# Adjusting biaxial strain in the (010) plane to reach a target volume per atom in GaIn3As2P2 (Cm)

Target: a volume per atom of 25.9 Å³ for GaIn3As2P2 (Cm), within 0.1 Å³. Setting varied: biaxial strain in the (010) plane. Method: PBE in VASP. Keep in mind that the calculations are available at -1.6, -0.8, 0, +0.8 and +1.6 % and at no other settings.

Starting at +1.6 %, we obtain 27.1 Å³. At this point the result is too high. It is known that stretching a crystal usually gives it more volume. Following that, the next run uses 0 %, and the value there is 26.5 Å³. From a linear estimate through the last two points, the target should be reached at roughly −1.60 %. Running at the nearest setting, −1.6 %, gives 25.9 Å³. That result is close enough to the target, and the search ends.

For reference, every run is collected in the following table in the order it was carried out.

| strain (%) | volume per atom (Å³) |
|---|---|
| 1.6 | 27.1 |
| 0 | 26.5 |
| −1.6 | 25.9 |